Sought: one of 15 crystals of space group I4mm with an effective hole mass of 1.176 mₑ, within 0.050 mₑ. Candidates are calculated one at a time with PBEsol in VASP 6.6.1. Values of the minimum direct gap, taken from earlier calculations, are listed for all candidates.

| candidate | minimum direct gap (eV) |
|---|---|
| Sr3HfSnO7 | 3.406 |
| Sr3ScNbO7 | 0.575 |
| ScBiTeO2 | 1.635 |
| LuMgScO4 | 3.055 |
| LaLuMgSe4 | 1.477 |
| BaCaTiO4 | 2.000 |
| Pb5Te2SeS2 | 0.460 |
| LuScGaN3 | 0.524 |
| ScBiSeO2 | 1.979 |
| LaScCdO4 | 1.699 |
| LaMgAlO4 | 2.667 |
| ScAlGaN3 | 0.716 |
| LaScPbO4 | 2.068 |
| LaAlPbO4 | 2.334 |
| ScBiSO2 | 2.301 |

Within crystals of space group I4mm, earlier results show minimum direct gap and effective hole mass mostly rising together, a larger minimum direct gap with a larger effective hole mass. This guides the search.

For BaCaTiO4, the first candidate, the effective hole mass is 1.329 mₑ.

The value lies above the target, so LaScCdO4 is chosen for its smaller minimum direct gap, 1.699 eV. It yields 1.136 mₑ.

This is within the tolerance, and the search stops at this crystal after two runs.